This entry tracks a search for the biaxial strain in the (0001) plane that brings the volume per atom of GaBP2 (P3m1) to 16.05 Å³, within 0.05 Å³, using PET-OMat-S calculations in UPET. Calculations are available only at the following settings: 0, +1.2, +2.4 and +3.6 %.

Starting from +1.2 %, the first result is 16.34 Å³. The value so far is too high. Since stretching a crystal usually gives it more volume, the next setting to try is 0 %, which gives 16.02 Å³. That is close enough to the target of 16.05 Å³, and the search ends. To hit 16.05 Å³ exactly, interpolation between the runs suggests a setting of about +0.11 %.